Selection by Debye temperature within crystals that contain iodine

The task is to identify, among 17 crystals that contain iodine, one with a Debye temperature of 153 K within 5 K. Calculations with PBE in VASP 6.6.1 are carried out for one candidate at a time.

The table below gives the known mean atomic mass for every candidate.

```
candidate    structure  mean atomic mass (u)
CsCdIBr2        P4/mmm                   106
Ca4TeCI2          C2/m                    69
Rb2WI6           Fm-3m                   124
CsSnI2Cl          Pmmm                   108
CsRbK2I2Br2      I-4m2                    89
CaCdAsI           Pmm2                    89
NaLaAsI         P4/mmm                    91
SrI2          fluorite                   114
Li4PbSe2I2      P4/mmm                    72
Hg2As3I           C2/c                   125
CsCaIBr2          Pmma                    92
CsGeI2Cl          Pmmm                    99
Cs2Rb2PI          R-3m                    99
CsKI2            P-3m1                   106
Na4ICl3          Pm-3m                    41
LiI          rock salt                    67
CsCdI2Cl          Pmmm                   107
```

The choice among the candidates draws on earlier results for crystals that contain iodine, in which those with a higher mean atomic mass mostly have a lower Debye temperature.

The search started from CsCdI2Cl, for which the calculated Debye temperature is 134 K.

The last result is too low, so a crystal with a lower mean atomic mass was taken next: CsGeI2Cl, with a mean atomic mass of 99 u. It gave 144 K.

The last two results, taken on a straight line, point to a mean atomic mass of approximately 92 u. This is best matched among the remaining crystals by CsCaIBr2, with 92 u. The result was 154 K.

This crystal is therefore the one sought, and the search is concluded after three runs.